# Mean nearest-neighbour distance of Ba3Ti2SnO9 (P4/mmm) as a function of pressure

At which pressure does the mean nearest-neighbour distance of Ba3Ti2SnO9 (P4/mmm) reach 2.1677 Å, within 0.0020 Å? We answer this with PBE calculations in GPAW 26.7.0. Runs are only possible at the settings 0, 4, 8 and 12 GPa.

The search begins at 0 GPa, with a result of 2.1841 Å. Pressure usually brings the atoms closer together. With the value so far too high, the search continues at 8 GPa, which yields 2.1519 Å. From a linear estimate the target lies at about 4.1 GPa. Running at the nearest setting, 4 GPa, yields 2.1671 Å. This is within tolerance: 4 GPa gives 2.1671 Å against a target of 2.1677 Å, after three runs.